Which of 14 crystals of space group I4_1/amd that contain tin has a mean nearest-neighbour distance of 2.792 Å, within 0.040 Å? We calculate the mean nearest-neighbour distance one candidate at a time with PBEsol in VASP. The mean atomic mass of each candidate is known beforehand and is shown below.

| candidate | mean atomic mass (u) |
|---|---|
| Ge2Sn | 88.0 |
| SnSiO4 | 35.1 |
| SnO2 | 50.2 |
| HfSnO4 | 60.2 |
| SiSn2 | 88.5 |
| Li2AgSn2 | 71.8 |
| TiSnO4 | 38.4 |
| Cd2AgSn2 | 114.0 |
| Sn | 118.7 |
| Sn2O | 84.5 |
| Sn2C | 83.1 |
| Sn2N | 83.8 |
| ZrSnO4 | 45.7 |
| AgAu2Sn2 | 147.8 |

For crystals of space group I4_1/amd that contain tin, earlier calculations suggest that the mean atomic mass and the mean nearest-neighbour distance tend to rise together: a higher mean atomic mass mostly means a larger mean nearest-neighbour distance. That guides which candidate to try. The first candidate is Sn2O, and its mean nearest-neighbour distance comes out as 2.387 Å. Below the target. Cd2AgSn2 has a higher mean atomic mass, 114.0 u, and gives 2.847 Å. The result is too high, so the next mean atomic mass should be lower. SiSn2 has 88.5 u. It gives 2.773 Å. With that, the crystal we were after is found, after three runs.